Crystals of two elements: selection by density

Among 13 crystals of two elements, a crystal is sought whose density is 5.800 g/cm³, within 0.400 g/cm³. Each candidate is calculated in turn with PET-OMat-S, using UPET 0.3.1.

Known values of the mean atomic mass for the candidates are as follows.

<table>
<tr><th>candidate</th><th>structure</th><th>mean atomic mass (u)</th></tr>
<tr><td>AgP3</td><td>Cu3Au type</td><td>50.20</td></tr>
<tr><td>ZnN</td><td>zinc blende</td><td>39.69</td></tr>
<tr><td>Hf2Ag</td><td>Cmmm</td><td>154.95</td></tr>
<tr><td>Cu2Pt</td><td>cubic Laves</td><td>107.39</td></tr>
<tr><td>Ru2W</td><td>P-3m1</td><td>128.66</td></tr>
<tr><td>FeCo</td><td>Imma</td><td>57.39</td></tr>
<tr><td>SnO2</td><td>fluorite</td><td>50.24</td></tr>
<tr><td>AlW2</td><td>P4_2/mnm</td><td>131.55</td></tr>
<tr><td>Co7Cu</td><td>P4/mmm</td><td>59.51</td></tr>
<tr><td>V2O5</td><td>Pmm2</td><td>25.98</td></tr>
<tr><td>Y3N2</td><td>R-3m</td><td>58.95</td></tr>
<tr><td>InMo</td><td>CsCl type</td><td>105.38</td></tr>
<tr><td>ZrS</td><td>WC type</td><td>61.64</td></tr>
</table>

Among crystals of two elements, a higher mean atomic mass has in earlier results mostly gone with a higher density. The search makes use of this. First, FeCo is calculated, giving 8.345 g/cm³. The result exceeds the target, so the search turns to a lower mean atomic mass. With V2O5, whose mean atomic mass is 25.98 u, the value is 3.908 g/cm³. Drawing a straight line through the two latest results gives a mean atomic mass of about 39.37 u. ZnN, with 39.69 u, is closest among those left and yields 5.498 g/cm³. The crystal therefore meets the requirement, and the search stops after three runs.